The mean nearest-neighbour distance of Ti2NbN3 (P-3m1) depends on the biaxial strain in the (0001) plane. Using SevenNet-0 in SevenNet 0.13.0, we search for the setting that brings it to 2.1591 Å, within 0.0010 Å. Runs are available at -1.2, 0, +1.2 and +2.4 % and at no other settings.

We begin at 0 % and obtain 2.1491 Å. It is known that stretching a crystal usually moves its atoms apart. With the present value too low, the search therefore continues with +1.2 %, and the result is 2.1551 Å. According to a straight line through the last two points, the target lies at roughly +2.0 %. At +2.4 %, the nearest available setting, the value is 2.1620 Å. No available setting meets the tolerance. The target of 2.1591 Å falls between the results for the neighbouring settings +1.2 % and +2.4 %, and the closest result is that of +2.4 %, namely 2.1620 Å. Linear interpolation between the two places the target at about +1.9 %.